Among 9 crystals that contain selenium, we want one whose Fermi velocity is 2.131 ×10⁵ m/s, within 0.100 ×10⁵ m/s. The Fermi velocity comes from LDA calculations in VASP, one crystal at a time. We did not relax the structures with the same method. The relaxation was done before, with PBE+D3(BJ). We already know the mean atomic mass of all candidates. The table gives it.

<table>
<tr><th>candidate</th><th>structure</th><th>mean atomic mass (u)</th></tr>
<tr><td>TaSeS</td><td>R3m</td><td>97.3</td></tr>
<tr><td>VTeSe</td><td>P3m1</td><td>85.8</td></tr>
<tr><td>TiSeS</td><td>R3m</td><td>53.0</td></tr>
<tr><td>WSe3</td><td>ReO3 type</td><td>105.2</td></tr>
<tr><td>NbSe2</td><td>R3m</td><td>83.6</td></tr>
<tr><td>PtSeS</td><td>P3m1</td><td>102.0</td></tr>
<tr><td>NiTeSe</td><td>P3m1</td><td>88.4</td></tr>
<tr><td>HfTeSe</td><td>P3m1</td><td>128.4</td></tr>
<tr><td>TiSe2</td><td>CdI2 type</td><td>68.6</td></tr>
</table>

We use a trend from earlier results. In crystals that contain selenium, a higher mean atomic mass usually comes with a higher Fermi velocity.

1. The search begins with PtSeS, which gives 4.088 ×10⁵ m/s.
2. The value is above the target. So the next crystal should have a lower mean atomic mass. TiSe2 has 68.6 u, and it gives 4.276 ×10⁵ m/s.
3. The rule of thumb fails for TiSe2. Its result moved away from the target. So the mean atomic mass alone does not decide it. We go on. Being too high, the result points towards a lower mean atomic mass, so TiSeS is tried next. Its mean atomic mass is 53.0 u, and it yields 2.114 ×10⁵ m/s.

The search ends here, after three runs. This is the crystal we looked for.